The target is a mean nearest-neighbour distance of 2.4748 Å for ZnSnAsP (Pmm2), within 0.0005 Å. The corresponding strain along [010] under uniaxial stress is located by a sequence of rev-vdW-DF2 calculations in CP2K. Only the settings -1, -0.5, 0, +0.5 and +1 % are accessible to the calculations.

A first calculation at 0 % gives 2.4724 Å. The current value is too low. It is known that stretching a crystal usually moves its atoms apart. The search therefore moves to +1 %, which yields 2.4771 Å. From a linear estimate based on the last two runs, the target lies at about +0.51 %. The next run is therefore made at +0.5 %, the nearest available setting, and gives 2.4748 Å. With this result inside the tolerance, the search ends.